**Finding the share of As replaced by Te that gives Al6SbAs4P (C222) a chosen lattice parameter a**

For Al6SbAs4P (C222), the lattice parameter a is to reach 5.778 Å, within 0.007 Å. The share of As replaced by Te needed for this is found with PBEsol calculations in VASP 6.6.1. The calculations cover only the settings 0, 6.25, 12.5 and 25 %.

At 6.25 %, the first run gives 5.738 Å. This lies below the target. To find the direction, a second run is made at 25 %. The result is 5.791 Å. The runs at 6.25 % and 25 % lie on either side of the target. The next one is at 12.5 %, between them. The result is 5.757 Å. Neither 12.5 % nor 25 % reaches 5.778 Å within the tolerance, though the target lies between their results. These two settings are neighbours, so no setting fits. Of the two, 25 % is closer, with 5.791 Å. A straight line through both results meets the target near 20.2 %.